This section finds the share of B replaced by Ge that gives B4AsN3 (Pmm2) a distance to the site's neighbours of 1.86 Å, within 0.03 Å. All runs used LDA as implemented in CP2K. Only 0, 6.25, 12.5 and 25 % are available as settings for the runs.

We started at 0 %. This gives 1.64 Å.

An extreme setting was tried first. It gave a value that was too low, which left settings on one side only. The second run, with 12.5 %, gave 1.93 Å.

Between 0 % and 12.5 % the result crosses the target, so the next setting is 6.25 %. It gives 1.85 Å.

This meets the target within the tolerance. The search required three runs.

An interpolation between the runs places exactly 1.86 Å at about 7.03 %.